### Which of the crystals that contain germanium has the wanted band gap

Which of 13 crystals that contain germanium has a band gap of 3.286 eV, within 0.200 eV? We calculate the band gap one candidate at a time with LAK in VASP. We take the crystal structures from an earlier relaxation with PBE. For each candidate, the mean atomic mass is already known:

| candidate | mean atomic mass (u) |
|---|---|
| NiPtGe2 (Pmc2_1) | 100 |
| SiGeO4 (Pmmm) | 27 |
| ZrSi2GeN4O2 (P1) | 31 |
| CoPd3Si2Ge2 (Pm) | 72 |
| ZrGeO4 (P2_1/c) | 38 |
| PdPt3Ge4 (Pm) | 123 |
| Ti3GeO8 (Immm) | 29 |
| SiGeSnO6 (P2) | 35 |
| TaGe2 (P6_222) | 109 |
| Ru2SiGe (P2_1) | 76 |
| Ti2GeO6 (C2) | 29 |
| MgMnGe (P4/nmm) | 51 |
| CoPtSiGe (Pmc2_1) | 89 |

To choose candidates, we use a trend from earlier results: among crystals that contain germanium, a higher mean atomic mass mostly comes with a smaller band gap.

1. First we compute CoPtSiGe and find a band gap of 0.000 eV.
2. Too low, so we turn to a lower mean atomic mass and pick SiGeO4 (27 u). The result is 3.664 eV.
3. Too high, so we turn to a higher mean atomic mass and pick SiGeSnO6 (35 u). The result is 3.354 eV.

With this the target 3.286 eV is reached, and this crystal is our answer. The search uses three runs.